### Choosing among crystals that contain rhodium to match a set volume per atom

This page records a search among 13 crystals that contain rhodium for a volume per atom of 14.342 Å³, with a tolerance of 0.400 Å³. Each candidate is calculated in turn with PBEsol in VASP. The following table lists the candidates together with their mean atomic mass, known beforehand.

```
candidate	structure	mean atomic mass (u)
AgAuRh2	P2/m	127.66
NiAg2Rh	P4/mmm	94.34
RhGe	P2_13	87.77
Al3CoRh2	P-3m1	57.62
Al2NiRh	P4/mmm	53.89
RhO2	rutile	44.97
Co6NiRh	Pm	64.40
PtRhRu2	I4/mmm	125.03
AuRhSn2	P-3m1	134.32
Co2NiRh	P4/mmm	69.87
RhSb2Se8	P-1	88.93
MnRh2Ge	Heusler	83.35
RhO2	fluorite	44.97
```

In earlier work on crystals that contain rhodium, the volume per atom has generally been larger where the mean atomic mass is higher, so we pick candidates with that in mind.

The first candidate is RhO2 (fluorite), and its volume per atom comes out as 9.486 Å³. The value falls short of the target, which points to a higher mean atomic mass. The next candidate is MnRh2Ge, with 83.35 u, giving 13.467 Å³. The last two results, taken on a straight line, reach the target at a mean atomic mass of approximately 91.79 u. The candidate closest to this value is NiAg2Rh (94.34 u), for which the result is 14.258 Å³. This is the crystal in question, found after three runs.